**Pressure required for a target effective electron mass in CO2 (Cmce)**

This record addresses the following question: at which pressure does the effective electron mass of CO2 (Cmce) reach 1.32 mₑ, within 0.04 mₑ? The answer is determined by calculations with TASK in VASP. The geometries used here were obtained from an earlier relaxation with HSE06+D3. Results exist for the settings 0, 2, 4 and 6 GPa only. Intermediate settings were not computed.

The run at 0 GPa, the first of the series, gives 2.05 mₑ. A value that is too high at the outermost setting leaves only one direction open. This was the outcome of the first run, and the search continued with 2 GPa, which gave 1.60 mₑ. A straight line through the last two runs reaches the target at about 3.2 GPa. The nearest available setting is 4 GPa, which gives 1.41 mₑ. Continuing in the same direction, the calculation at 6 GPa gives 1.29 mₑ. With this result the target of 1.32 mₑ is met within the tolerance, and the search ends.